Task: find the biaxial strain in the (0001) plane that brings the in-plane stress of ZrMoN2 (R-3m) to 5.86 GPa (tolerance 0.60 GPa). Method: PBEsol, program: VASP. Admissible settings: -1.5, -0.75, +0.75 and +1.5 %. No intermediate values can be computed.

First run: -1.5 %, result -5.36 GPa.

With the value too low, the next setting is chosen on the side indicated by physics: more stretching needs more tensile stress. This gives -0.75 %, with the result -3.06 GPa.

A straight line through the last two runs reaches the target at about +2.16 %. The nearest available setting is +1.5 %, which gives 5.87 GPa.

The result lies within the tolerance, and the search stops here, after three runs.